Calculations with r2SCAN in VASP 6.6.1 serve to locate the biaxial strain in the (010) plane at which AlInSbP (Pmm2) reaches a band gap of 0.646 eV, within 0.005 eV. Only the settings -1.5, -0.75, 0, +0.75 and +1.5 % were available for the runs.

A first run is made at 0 % and gives 0.613 eV.

This is too low, and one run does not show which way to go, so a second run is made at +1.5 %. It gives 0.658 eV.

According to a straight line through the two latest runs, the target should be met near +1.10 %. The nearest setting, +0.75 %, gives 0.645 eV.

That result lies close enough to 0.646 eV, so no further run is needed.